I looked for the biaxial strain in the (001) plane that brings the maximum zone-centre phonon frequency without LO shift of YNiBi (half-Heusler) to 207.3 cm⁻¹, within 1.0 cm⁻¹, using PBEsol in GPAW and trying one setting after another. The settings open to us are -3, -1.5, 0, +1.5 and +3 %, and no other values can be run.

The first run, at 0 %, gave 187.3 cm⁻¹. This was below the target, but with only one run I could not tell which direction to take, so I tried −1.5 % next and got 197.3 cm⁻¹. The last two runs, joined by a straight line, point to about −3.0 %. I ran the nearest setting available, −3 %, which came out at 207.4 cm⁻¹. Since this lies within the tolerance, the search was complete after three runs.

The runs I mentioned are gathered in the following table, in the same order as I ran them.

```
strain (%)  max. phonon at Γ, no LO shift (cm⁻¹)
0                                          187.3
−1.5                                       197.3
−3                                         207.4
```